### The mean nearest-neighbour distance of Ti2PdPtSi2 (Pmn2_1) as a function of biaxial strain in the (100) plane

For Ti2PdPtSi2 (Pmn2_1), which biaxial strain in the (100) plane brings the mean nearest-neighbour distance to 2.489 Å, give or take 0.001 Å? We find out by running r2SCAN in VASP. Calculations can be done at 0, +1, +2 and +3 % and at no other settings.

At 0 %, the first result is 2.479 Å. The current value is too low. From physics, stretching a crystal usually moves its atoms apart, so the search moves on to +1 %. The result is 2.489 Å. This is within the tolerance, and no further runs are needed.